This search targets a lattice parameter a of 3.70 Å, within 0.01 Å, for ZrHfSnSe6 (single layer). The variable is the share of Se replaced by S, and PET-OMat-S calculations in UPET 0.3.1 supply each value. Only the settings 0, 16.7, 66.7, 83.3 and 100 % enter the calculations, so the answer must come from among them.

We begin at 0 % and obtain 3.80 Å. With the first run at the edge of the range and its value too high, every remaining candidate lies on one side. The search turns to 16.7 % and obtains 3.78 Å. A straight line through the last two runs reaches the target at about 83 %. The nearest available setting is 83.3 %, and it gives 3.68 Å. The linear estimate from the last two runs points to about 70 %. We run the nearest available setting, 66.7 %, and obtain 3.70 Å. The value now falls within the tolerance, which ends the search after four runs.